Among 8 crystals of space group I4/mcm that contain tellurium, one with a maximum zone-centre phonon frequency without LO shift of 185 cm⁻¹ (tolerance 2 cm⁻¹) is sought. Each candidate is calculated in turn at the PET-MAD-S 1.6 level in UPET 0.3.1.

Values of volume per atom for each candidate, from earlier calculations, are listed below.

```json
[
  {"candidate": "ZnPbTe2", "volume per atom (Å³)": 28.751},
  {"candidate": "LiGaTe2", "volume per atom (Å³)": 26.890},
  {"candidate": "GaInTe2", "volume per atom (Å³)": 30.830},
  {"candidate": "RbInTe2", "volume per atom (Å³)": 37.154},
  {"candidate": "LiInTe2", "volume per atom (Å³)": 29.619},
  {"candidate": "KInTe2", "volume per atom (Å³)": 35.039},
  {"candidate": "GaHgTe2", "volume per atom (Å³)": 28.639},
  {"candidate": "NaInTe2", "volume per atom (Å³)": 31.370}
]
```

The selection uses a trend from earlier results for crystals of space group I4/mcm that contain tellurium: where the volume per atom is larger, the maximum zone-centre phonon frequency without LO shift is mostly lower.

The search starts with GaHgTe2, which gives 222 cm⁻¹.

Above target. Next is KInTe2, with a larger volume per atom (35.039 Å³). Result: 185 cm⁻¹.

With this result the target of 185 cm⁻¹ is met. This is the crystal sought.